At which pressure does the lattice parameter a of TaNbC2 (P-6) reach 5.249 Å, within 0.004 Å? This is answered here by calculations with PBE in VASP. For this question, results exist at 0, 2.5, 5, 7.5 and 10 GPa only.

We begin at 0 GPa, where the calculation gives 5.309 Å.

Because pressure usually shortens the lattice parameters, a result that is too high tells us which side to search on. The next run uses 2.5 GPa and gives 5.287 Å.

The last two results, joined by a straight line, reach the target at about 6.8 GPa. Taking the nearest available setting, 7.5 GPa, gives 5.242 Å.

With the target bracketed by the runs at 2.5 GPa and 7.5 GPa, the next setting is 5 GPa, between them. This gives 5.261 Å.

Between 5 GPa and 7.5 GPa, two adjacent settings, the computed value passes 5.249 Å, but neither result is within the tolerance. 7.5 GPa is the closer one, with 5.242 Å. Interpolating linearly, the target would be reached at about 6.6 GPa.